### Adjusting the share of N replaced by C to set the Poisson's ratio of Ta3Nb4VN8 (Cm)

At which share of N replaced by C does the Poisson's ratio of Ta3Nb4VN8 (Cm) reach 0.3610, within 0.0020? We answer this with MACE-MPA-0 calculations in MACE. The calculations are limited to a fixed set of settings, namely 25, 62.5, 75 and 100 %.

A first calculation at 100 % yields 0.3799. With the first run already at an end of the range and its value too high, there was just one direction left to go. Moving that way to 62.5 % gave 0.3607.

That is within the tolerance, so the search stops here. An interpolation between the runs places the exact value of 0.3610 at roughly 63.1 %.